**Volume per atom among crystals that contain cadmium**

Search across 13 crystals that contain cadmium. Target volume per atom: 31.884 Å³ ± 0.500 Å³. Each candidate is run with PET-OMAD-S in UPET. The table lists the known mean atomic mass of each candidate.

| candidate | structure | mean atomic mass (u) |
|---|---|---|
| Be3CdSe2S2 | P3m1 | 45 |
| ZnCd3TeSe2S | Amm2 | 90 |
| CdHg2Te3 | P3m1 | 149 |
| Cd5Se2S3 | Cm | 82 |
| ScCdAg2 | Heusler | 93 |
| ZnCdTe2 | Pmn2_1 | 108 |
| Cd4TeSe3 | Cm | 102 |
| SrCd2AsP | P4mm | 84 |
| Cd6Te2SeS3 | P3m1 | 92 |
| Cd4TeSeS2 | Pmmm | 90 |
| AlCdPS | R3m | 51 |
| ZnCd5SeS5 | P2 | 72 |
| MgCd3Ag4 | Im-3m | 99 |

The choice follows a trend seen before in crystals that contain cadmium. A higher mean atomic mass there mostly means a larger volume per atom.

1. Starting point Cd5Se2S3, result 26.029 Å³.
2. This lies below the target. A crystal with a higher mean atomic mass is tried next: ZnCdTe2, at 108 u. The result is 30.998 Å³.
3. The result is below target, so CdHg2Te3, with a higher mean atomic mass of 149 u, is next. It gives 34.512 Å³.

After three runs, the search stops here. The trend in the results and the search rule place the wanted mean atomic mass between 108 u and 149 u, and no untried crystal has a value there. The nearest was ZnCdTe2's, at 30.998 Å³.